The biaxial strain in the (001) plane that brings MnFe3Co2Ni2 (Fmmm) to the wanted density

I search for the biaxial strain in the (001) plane that gives MnFe3Co2Ni2 (Fmmm) a density of 8.171 g/cm³, within 0.010 g/cm³. The runs use PET-OMat-S in UPET. I can run the calculations at -1, 0, +1 and +2 % and at no other settings.

I start at +1 % and get 8.082 g/cm³.

The value so far is too low. Since stretching a crystal usually lowers its density, I move to −1 %, which gives 8.262 g/cm³.

A straight line through the last two results points to about 0.0 %. I run 0 %, the closest setting available, and it gives 8.169 g/cm³.

This meets the target 8.171 g/cm³ within the tolerance, so no further runs are needed.